Determination of the share of Sc replaced by In at which ScN (rock salt) attains a prescribed bulk modulus

The share of Sc replaced by In at which the bulk modulus of ScN (rock salt) attains 210.19 GPa, to within 4.00 GPa, is to be determined. For this purpose, calculations are carried out with LDA using SIESTA. The settings open to calculation are restricted to 0, 25, 50, 75 and 100 %.

A first calculation is made at 75 %, giving 189.59 GPa. The result lies below the target, and one run does not indicate the direction of change. A second run is therefore made at 25 %, giving 217.33 GPa. The results at 25 % and 75 % bracket the target. A run is therefore made at 50 %, between them, and yields 199.07 GPa. Between 25 % and 50 %, which are adjacent among the available settings, the result passes through the target of 210.19 GPa. Neither setting, however, gives a value within the tolerance. The nearest value, 217.33 GPa, is found at 25 %, and a straight line between the two results meets the target at about 35 %.